Dependence of the volume per atom of LuF3 (P-3c1) on the strain along [0001] under uniaxial stress

Which strain along [0001] under uniaxial stress brings the volume per atom of LuF3 (P-3c1) to 10.593 Å³, within 0.009 Å³, was established by successive PBEsol calculations with VASP. Calculations are available only at 0, +1.2, +2.4 and +3.6 %, so the search is confined to these settings.

A first run at 0 % produces 10.480 Å³. Because stretching a crystal usually gives it more volume, a result that is too low points to the side of the range where +2.4 % lies, and the run at that setting gave 10.595 Å³.

This is close enough to the target of 10.593 Å³, and the search ended after two runs. Exactly 10.593 Å³ would correspond, by interpolation between the runs, to roughly +2.36 %.